**Screening crystals of four elements for a particular mean nearest-neighbour distance**

One at a time, 13 crystals of four elements are examined with PBEsol in GPAW to find a crystal whose mean nearest-neighbour distance comes to 2.48 Å, within 0.03 Å. As a guide, the following table gives the mean atomic mass of each crystal, already known.

| candidate | structure | mean atomic mass (u) |
|---|---|---|
| K2GeSnCl6 | P4/mmm | 48 |
| AlAuRu3B7 | Pm | 50 |
| Cd2Ge2AsP3 | C2 | 67 |
| CdBiS2Cl | Pnma | 84 |
| NbMnCo3Cu3 | P-4m2 | 64 |
| SrGa2CdPd | P4/nmm | 89 |
| BaSrSb2O6 | Cm | 56 |
| Zn2Sn2SeS3 | Pm | 68 |
| CoNiSi3Ge | R3m | 46 |
| Y2VAsO8 | I-4m2 | 36 |
| Al4NiAgIr2 | Cmmm | 82 |
| Zr4W3MoSi8 | Pm | 77 |
| SiSn3Se4S4 | P1 | 69 |

Earlier results for crystals of four elements show that those with a higher mean atomic mass mostly also have a larger mean nearest-neighbour distance, and this guides the choice among the candidates.

For CoNiSi3Ge, the first crystal examined, the result is 2.32 Å. Since the value is too low, the next candidate should have a higher mean atomic mass. BaSrSb2O6, with 56 u, gives 2.15 Å. With BaSrSb2O6, the value moved in the wrong direction, a reminder that the mean atomic mass is only a rough guide. The search proceeds. With the value below the target, Zr4W3MoSi8 is chosen for its higher mean atomic mass of 77 u. Its result is 2.48 Å. At 2.48 Å, the value for Zr4W3MoSi8 satisfies the requirement, after three runs in all.